The target was a Debye temperature of 464.6 K, with a tolerance of 20.0 K, and the candidates were 11 crystals of three elements. Each run used PET-MAD-S 1.6 in UPET and covered a single candidate. The table below lists the volume per atom of each candidate, taken from earlier calculations.

| candidate | structure | volume per atom (Å³) |
|---|---|---|
| In6Sb5As | Cm | 33.78 |
| Ag3Au3Sn2 | Pmm2 | 19.55 |
| NaAgBr2 | P4/mmm | 25.07 |
| InAuSn2 | P-3m1 | 26.35 |
| TaNb2Mo3 | P4/mmm | 16.82 |
| Hf2TiC3 | P-3m1 | 11.75 |
| HfTiN2 | P4/mmm | 10.71 |
| VMoN2 | Pnnm | 9.39 |
| ZrHf2N4 | spinel | 13.21 |
| ZrTiSi2 | Pmn2_1 | 16.27 |
| Sn4Se5S3 | Cm | 25.72 |

Earlier data on crystals of three elements showed a larger volume per atom mostly paired with a lower Debye temperature. The next candidate was chosen with this in mind.

For the first candidate, In6Sb5As, the calculation gave 199.3 K. The value lay below the target, so the search moved to a smaller volume per atom. For Sn4Se5S3, with 25.72 Å³, the calculation gave 243.2 K. Since the value was below the target, the search moved to a smaller volume per atom with TaNb2Mo3, at 16.82 Å³, which gave 325.9 K. The last value fell short of the target, so Hf2TiC3, with its smaller volume per atom of 11.75 Å³, was calculated next, giving 596.5 K. A straight line through the last two results put the target at a volume per atom of about 14.22 Å³. Of the remaining candidates, ZrHf2N4 came nearest, at 13.21 Å³, and gave 467.9 K. This crystal met the target within the tolerance, and the search ended after five runs.